At what biaxial strain in the plane normal to [001] does the volume per atom of ZrB2 (P6/mmm) reach 9.74 Å³, within 0.03 Å³? Calculations with PBE in the unnamed plane-wave code answer this question. Runs are possible at -4.52, -3.79, -1.77, -1.61 and 0 % and at no other setting.

A first calculation at 0 % gives 10.28 Å³. At this stage the value is too high. Because stretching a crystal usually gives it more volume, the search moves to -1.77 %. The result is 10.02 Å³. By a linear estimate, the target lies at about -3.68 %. The closest setting we can use is -3.79 %, which gives 9.73 Å³. The result falls within the tolerance around the target. The search is complete after three runs.

The table below lists all runs described above in the order in which they were made.

```
strain (%)  volume per atom (Å³)
0                          10.28
-1.77                      10.02
-3.79                       9.73
```